This search covers 16 films that contain arsenic. It seeks an electron affinity of 4.984 eV (tolerance 0.040 eV) and calculates it with PBEsol in the unnamed plane-wave code for one candidate at a time.

Candidates and their band gap, known from earlier calculations:

| candidate | crystal structure | film | band gap (eV) |
|---|---|---|---|
| In5Sb2As3(110) | – | 11 Å, Sb at the surface | 0.398 |
| Ga4Sb2AsN(11-20) | – | 8 Å, N at the surface | 0.287 |
| CdPbAsP(010) | Cc | 4.3 Å | 0.805 |
| Sc5Al5In10As4N16(010) | – | 8 Å, As at the surface | 1.056 |
| In4AsP3(11-20) | P3m1 | 8.4 Å | 1.392 |
| InAs(110) | zinc blende | 6.5 Å | 0.363 |
| KAg2AsO4(100) | I-42m | 8.8 Å | 0.603 |
| Cd2Ge2As3P(110) | – | 8 Å, P at the surface | 0.641 |
| Al3AsP2(010) | Imm2 | 17.6 Å | 0.882 |
| Ga3AsN2(010) | Cmc2_1 | 8.9 Å | 1.226 |
| CsCd4As3(11-20) | R-3m | 4.5 Å | 1.099 |
| GaAlAs2(11-20) | R3m | 6.0 Å | 0.191 |
| Ga5SbAs4(010) | Cm | 4.1 Å | 1.367 |
| Ga2AsN(11-20) | P3m1 | 9.0 Å | 0.243 |
| Ga2In3As2P3(11-20) | R3m | 8.2 Å | 1.135 |
| Cd4As2S(11-20) | P3m1 | 6.7 Å | 1.035 |

The choice is guided by earlier results for films that contain arsenic: where the band gap is larger, the electron affinity is mostly smaller.

The search starts with Ga5SbAs4(010), which gives 3.759 eV. To bring the value up, InAs(110) follows, whose band gap of 0.363 eV is smaller. Result: 4.552 eV. Too low, so next is GaAlAs2(11-20), with its smaller band gap (0.191 eV). It comes out at 5.005 eV. With this result the search is complete: this crystal meets 4.984 eV.